### Which of the crystals of space group Fm-3m has the wanted band gap

This search covers 14 crystals of space group Fm-3m. The target is a band gap of 4.1 eV, within 0.2 eV, and each candidate gets its own PBE0@PBE run in GPAW. The relaxed structures come from r2SCAN.

The table lists the known mean atomic mass of every candidate.

| candidate | mean atomic mass (u) |
|---|---|
| Rb2KInF6 | 43.88 |
| Cs2LiLaI6 | 117.31 |
| KNa2InF6 | 31.39 |
| CsTlCl3 | 88.73 |
| Cs3LuBr6 | 105.31 |
| Cs2AgBiCl6 | 79.54 |
| Cs2TeI6 | 128.31 |
| K2TeBr6 | 76.14 |
| ZrSnPb2O6 | 72.03 |
| RbIn2MoF6 | 52.50 |
| BaCaZr2O6 | 45.59 |
| Ba2ZrSnO6 | 58.06 |
| NaLaZr2O6 | 44.03 |
| Na3YCl6 | 37.06 |

Earlier results show a trend for crystals of space group Fm-3m. A higher mean atomic mass usually comes with a smaller band gap. We choose candidates with this in mind.

The search begins with BaCaZr2O6. The result is 5.8 eV.

The value is above the target. We move to a higher mean atomic mass and try K2TeBr6 (76.14 u), which gives 3.2 eV.

A straight line through the last two results puts the target at a mean atomic mass of about 65.57 u. Of the remaining crystals, ZrSnPb2O6 comes nearest (72.03 u). It gives 4.4 eV.

Summary: no hit. Expected mean atomic mass: between 72.03 u and 76.14 u, based on the results and the search rule. Untried candidates in that range: none. Closest result: ZrSnPb2O6, with 4.4 eV.